This entry records a search for the biaxial strain in the (001) plane at which FePd6Sb (P4/mmm) attains a volume per atom of 14.766 Å³ to within 0.020 Å³, using PBEsol in VASP. For this question the available runs cover -1.5, 0, +1.5 and +3 % only.

The first run, at +3 %, gives 15.198 Å³.

Given that stretching a crystal usually gives it more volume, a result that is too high calls for a move toward 0 %. The run there gives 14.937 Å³.

Taking a straight line through the previous two runs, the target falls at about -2.0 %, and the closest setting that can be used, -1.5 %, produces 14.779 Å³.

The value is close enough to the target of 14.766 Å³, which ends the search after three runs.